### Searching crystals of space group P4/mmm for a wanted elastic constant C12

This section looks for a crystal among 11 crystals of space group P4/mmm whose elastic constant C12 is 75 GPa, give or take 4 GPa. Candidates are calculated one by one with SevenNet-l3i5+D3(BJ) in SevenNet. The volume per atom of every candidate is already known from earlier calculations. The table below collects these values.

```
candidate  volume per atom (Å³)
ScInN2                     12.0
Sr2NbAlO6                  12.3
NaLiTa2O6                  12.4
RbN3                       19.6
Ca2TaAlO6                  11.7
K2CdCl2F2                  25.5
Sr2TiMnO6                  11.6
La2ScAlO6                  12.1
LaLuAl2O6                  10.3
Ba2ZrSnO6                  14.8
K2CdBr2F2                  27.2
```

Earlier work on crystals of space group P4/mmm suggests a helpful rule for them: where the volume per atom is larger, the elastic constant C12 is mostly lower. This guides the choice. The search opens with ScInN2, and its elastic constant C12 is 123 GPa. Too high, so a larger volume per atom is called for. The next choice is Ba2ZrSnO6, at 14.8 Å³, and it yields 78 GPa. This is the crystal we were looking for, so the search stops here.